For GaAlN2 (P3m1), the biaxial strain in the (11-20) plane is varied until the calculated phonon-limited hole mobility at 300 K normal to the strained plane equals 205.6 cm²/(V s) within 8.0 cm²/(V s). All runs use PBEsol in Quantum ESPRESSO. Mobilities combine HSE06 bands (VASP) with GGA electron–phonon couplings (Quantum ESPRESSO). Calculations are available only at the settings -1, 0, +1 and +2 %.

Starting at 0 %, the calculation produces 50.7 cm²/(V s). The value is below the target, and one result alone does not indicate the direction to go. A second run at +1 % gives 160.7 cm²/(V s). The last run came closer but fell short, so the setting is moved further, to +2 %. This gives 204.6 cm²/(V s). The result falls within the tolerance, which ends the search after three runs.

For reference, the runs described above are given below in the order in which they were made.

| strain (%) | phonon-limited hole mobility at 300 K normal to the strained plane (cm²/(V s)) |
|---|---|
| 0 | 50.7 |
| 1 | 160.7 |
| 2 | 204.6 |